# The formation energy across crystals that contain nitrogen and a match to the target

I went looking among 11 crystals that contain nitrogen for one with a formation energy of -0.17 eV/atom (tolerance 0.03 eV/atom), running CP2K with PBE+D3(BJ) on one candidate after another.

For each candidate, the volume per atom is known from calculations done before:

| candidate | volume per atom (Å³) |
|---|---|
| AgSe2N (Imm2) | 19.540 |
| AlB5As3N3 (C2) | 15.810 |
| GaB5P3N3 (Amm2) | 13.051 |
| Ge2N2O (Cmc2_1) | 13.862 |
| AlGa3P2N2 (P3m1) | 15.446 |
| GaB3Sb2N2 (Cm) | 15.044 |
| AlB3N4 (P-6m2) | 10.224 |
| LiGeNO (Pca2_1) | 10.996 |
| GaB3As2N2 (Cm) | 13.011 |
| Ge3N4 (I-43d) | 11.533 |
| ZnGeN2 (R3m) | 11.838 |

For crystals that contain nitrogen, previous results suggest that a larger volume per atom tends to mean a higher formation energy, and I picked candidates accordingly.

For LiGeNO, my first calculation, I got -1.24 eV/atom. That was too low. I tried AlB5As3N3 next, with a volume per atom of 15.810 Å³, which is larger, and found -0.15 eV/atom. That makes this the crystal I was after, matching -0.17 eV/atom closely enough.